One candidate at a time, the ionisation energy of 10 films with (110) faces is calculated with HSE06@PBE in GPAW until one comes to 8.3 eV, within 0.2 eV. All calculations start from structures previously relaxed with r2SCAN.

Earlier calculations give the band gap of each candidate:

| candidate | crystal structure | film | band gap (eV) |
|---|---|---|---|
| SnSiO4(110) | C222_1 | 10.2 Å | 4.34 |
| TlI(110) | CsCl type | 5.9 Å | 2.62 |
| Rb2SiF6(110) | Fm-3m | 5.9 Å | 8.63 |
| CdSnP2(110) | I-42d | 6.3 Å | 1.14 |
| GaAs(110) | zinc blende | 18.4 Å | 1.47 |
| Si2N2O(110) | Cmc2_1 | 4.7 Å | 4.87 |
| SnSeS(110) | Imma | 8.0 Å | 1.50 |
| K2SiF6(110) | Fm-3m | 5.7 Å | 8.90 |
| BeS(110) | zinc blende | 10.3 Å | 3.95 |
| SiGe(110) | zinc blende | 9.8 Å, H-capped | 1.67 |

In earlier results for films with (110) faces, the ionisation energy is mostly higher when the band gap is larger. This is used to choose the next candidate.

1. Run 1 is CdSnP2(110). Its ionisation energy is 5.7 eV.
2. This is too low, so the next candidate has a larger band gap: Si2N2O(110), with 4.87 eV. It gives 7.7 eV.
3. Too low. The next choice is Rb2SiF6(110), whose band gap is larger at 8.63 eV. It yields 9.8 eV.

After three runs, no match was found. The results so far and the rule that guided the search place the wanted band gap between 4.87 eV and 8.63 eV, and no untried candidate falls in that range. The closest result was that of Si2N2O(110), at 7.7 eV.